Calculations with PBEsol in Quantum ESPRESSO 7.5 serve to find the biaxial strain in the (010) plane that brings the strain normal to the plane of TiSi (Cmmm) to -2.272 %, to within 0.200 %. Calculations are available only at -1.6, -0.8, +0.8 and +1.6 %, so the answer must be chosen from these settings.

A first calculation at -1.6 % yields 2.376 %. It is known that a crystal that is stretched in a plane usually gets thinner across it. The present value is too high, so the search moves to -0.8 % and obtains 1.114 %. A straight line through the two latest results gives about +1.35 % for the target. The nearest available setting, +1.6 %, yields -2.391 %. The target of -2.272 % is thereby reached within the tolerance, after three runs in total.